# Tuning the in-plane stress of LaZrBr2 (R3m) by biaxial strain in the (0001) plane

I want to know at what biaxial strain in the (0001) plane the in-plane stress of LaZrBr2 (R3m) comes to 0.57 GPa, within 0.07 GPa, and I determine this from PBE+D3(BJ) calculations run in VASP 6.6.1. My runs are limited to -1, -0.5, +0.5 and +1 %.

My first setting was −1 %, which gives −0.76 GPa.
It is known that more stretching needs more tensile stress. The value I have is too low, so I stepped to −0.5 % on the appropriate side and obtained −0.37 GPa.
From the last two runs, a linear estimate points to about +0.71 %, so I chose +0.5 % as the nearest available setting. It gives 0.36 GPa.
A straight line through the last two runs reaches the target at about +0.79 %. The nearest available setting is +1 %, which gives 0.72 GPa.
The search ends without a match. Between the neighbouring settings +0.5 % and +1 % the result crosses 0.57 GPa, but neither run is within tolerance. I record +1 % as the closest, with 0.72 GPa, and estimate by straight-line interpolation that 0.57 GPa would be reached at about +0.79 %.

All runs from the steps above appear below in chronological order.

| strain (%) | in-plane stress (GPa) |
|---|---|
| −1 | −0.76 |
| −0.5 | −0.37 |
| 0.5 | 0.36 |
| 1 | 0.72 |